Finding the biaxial strain in the (11-20) plane that gives ZnCd3Se2S2 (R3m) a target density

The question addressed here is what biaxial strain in the (11-20) plane gives ZnCd3Se2S2 (R3m) a density of 4.98 g/cm³, to within 0.02 g/cm³. Each step is a calculation with PET-OMat-S, carried out in UPET 0.3.1. The available settings are limited to -3, -1.5, 0, +1.5 and +3 %.

Starting at 0 %, the value obtained is 4.91 g/cm³. The value so far is too low. Since stretching a crystal usually lowers its density, the next run used −1.5 %, which gave 4.99 g/cm³. That lies close enough to 4.98 g/cm³, and the search stops after two runs.